Among 8 films with (11-20) faces, one with an ionisation energy of 4.67 eV (tolerance 0.04 eV) is sought. The ionisation energy is calculated candidate by candidate using WC in PySCF 2.15.1. These calculations start from structures that had already been relaxed with PBEsol. The candidates and their band gap, taken from earlier calculations, are shown below.

```
candidate          crystal structure   film  band gap (eV)
GeSnTeSe(11-20)                  R3m  8.4 Å          0.591
AlInAsP(11-20)                  P3m1  8.2 Å          1.625
AlP(11-20)                  wurtzite  7.7 Å          1.835
CdPbTe2(11-20)                  R-3m  8.8 Å          0.467
Al2SbP(11-20)                    R3m  8.2 Å          0.838
Ge5Te2Se2S(11-20)                R3m  4.0 Å          0.791
Al2AsP(11-20)                    R3m  7.9 Å          1.184
Pb2TeS(11-20)                   R-3m  4.4 Å          1.421
```

Candidates are picked using a trend seen in earlier results for films with (11-20) faces, where a larger band gap mostly goes with a higher ionisation energy.

The first calculation, for AlP(11-20), gives an ionisation energy of 5.94 eV. Too high, so GeSnTeSe(11-20) is chosen next for its smaller band gap of 0.591 eV. Its result is 4.65 eV. That matches the target of 4.67 eV, and the search stops after two runs.